# Locating the pressure at which Ti2Al5Ni (P2) attains a prescribed volume per atom

For Ti2Al5Ni (P2), the aim is to find the pressure at which the volume per atom comes to 14.19 Å³ within 0.07 Å³. Calculations with LDA, carried out in SIESTA, settle the matter. The calculations, however, can be carried out only at the settings 0, 4, 8 and 16 GPa, and the answer must therefore be sought among these values.

Starting at 0 GPa, one obtains 14.61 Å³. It is known that pressure lowers the volume per atom. With the current value too high, this fixes the side on which the search must continue, and the run with 8 GPa returned 13.77 Å³. Taking the last two results as lying on a straight line gives an estimate of about 4.0 GPa for the target. The closest setting available is 4 GPa, where the calculation gives 14.16 Å³. With this value inside the tolerance, the search comes to an end.